Our aim is a density of 9.06 g/cm³ for La2Co3Cu3 (Pmmm), within 0.02 g/cm³. The setting to vary is the biaxial strain in the (001) plane, and each run is an LDA calculation in VASP. Runs can be done at -2.4, -1.2, 0, +1.2 and +2.4 %, but not at any setting in between or beyond.

The search begins at 0 %, with a result of 9.20 g/cm³.

Physics helps here: stretching a crystal usually lowers its density. As the current value is too high, we move to +1.2 %. The result is 9.12 g/cm³.

From a straight line through the two latest results, the target should be reached at about +2.1 %. Running at +2.4 %, the nearest option, gives 9.03 g/cm³.

We stop here without a hit. The results for +1.2 % and +2.4 % bracket 9.06 g/cm³, and no setting lies between these two. Neither is within the tolerance. The closer one is +2.4 %, giving 9.03 g/cm³, and a straight-line estimate puts the target at about +2.0 %.